We ask which of 9 crystals that contain hydrogen has a density of 2.71 g/cm³, within 0.20 g/cm³. The density is calculated with PBE+D3 in GPAW, one candidate at a time. Each candidate's mean atomic mass, known beforehand, appears in the table below.

| candidate | structure | mean atomic mass (u) |
|---|---|---|
| LiHO | R3m | 7.98 |
| Li2H | CdI2 type | 4.96 |
| MgAlHC | P4/mmm | 16.08 |
| LaH3 | Fm-3m | 35.48 |
| LiHO | Cmcm | 7.98 |
| Ag2H | CdI2 type | 72.25 |
| NaAlH4 | I4_1/a | 9.00 |
| LiHO | P4/nmm | 7.98 |
| Na2H | CdI2 type | 15.66 |

For crystals that contain hydrogen, earlier results indicate that the density is mostly higher where the mean atomic mass is higher. This relation helps in choosing which candidate to try. The search starts with Li2H, whose density is found to be 0.76 g/cm³. As the value is too low, the next candidate should have a higher mean atomic mass. For MgAlHC, with 16.08 u, the calculation gives 2.72 g/cm³. This crystal is therefore the one being looked for, and the search stops.